The question is at which biaxial strain in the (0001) plane the band gap of B6O (R-3m) comes to 2.384 eV, within 0.005 eV. The runs use LAK in VASP. The available settings are -3, -2, -1 and 0 %. No other setting can be run.

First run at -1 %. Result: 2.323 eV.

Too low. With one run, the way to go is unclear. The second run, at -3 %, gives 2.387 eV. The run at -3 % gives 2.387 eV. This meets the target of 2.384 eV. Total: two runs.